Which of 14 crystals of space group P6_3/mmc has a maximum zone-centre phonon frequency without LO shift of 360 cm⁻¹, to within 20 cm⁻¹? To find out, the maximum zone-centre phonon frequency without LO shift is calculated for one candidate at a time with PET-OMat-S in UPET 0.3.1.

For each candidate, the mean nearest-neighbour distance has already been calculated. Those values are as follows.

<table>
<tr><th>candidate</th><th>mean nearest-neighbour distance (Å)</th></tr>
<tr><td>MgCd3</td><td>3.0976</td></tr>
<tr><td>Na2SnPb</td><td>3.1660</td></tr>
<tr><td>CuMoN2</td><td>2.1276</td></tr>
<tr><td>Li3Mg</td><td>3.0418</td></tr>
<tr><td>GaSiN2</td><td>1.7795</td></tr>
<tr><td>ZrP</td><td>2.6238</td></tr>
<tr><td>La2Ir2I</td><td>2.9853</td></tr>
<tr><td>V3AlC2</td><td>2.1374</td></tr>
<tr><td>Nb2Al3Pt</td><td>2.6330</td></tr>
<tr><td>ScIn3C3</td><td>2.2925</td></tr>
<tr><td>Zn3Pt2</td><td>2.5830</td></tr>
<tr><td>ZrAs</td><td>2.7123</td></tr>
<tr><td>NiPtSi</td><td>2.4205</td></tr>
<tr><td>Zr2RuC</td><td>2.4373</td></tr>
</table>

The choice is guided by what earlier results show for crystals of space group P6_3/mmc: those with a larger mean nearest-neighbour distance mostly have a lower maximum zone-centre phonon frequency without LO shift.

The first candidate is ScIn3C3, with a maximum zone-centre phonon frequency without LO shift of 597 cm⁻¹.

To bring the value down, the next choice has a larger mean nearest-neighbour distance: ZrAs, at 2.7123 Å, giving 253 cm⁻¹.

Joining the last two results with a straight line gives a mean nearest-neighbour distance of about 2.5817 Å for the target, and among the remaining crystals Zn3Pt2 (2.5830 Å) lies nearest. Its result is 184 cm⁻¹.

The result for Zn3Pt2 moved away from the target, against the rule of thumb, so the mean nearest-neighbour distance is not all that counts. The search goes on. To bring the value up, the next choice has a smaller mean nearest-neighbour distance: NiPtSi, at 2.4205 Å, giving 369 cm⁻¹.

With that result, the search has found its crystal, after four runs.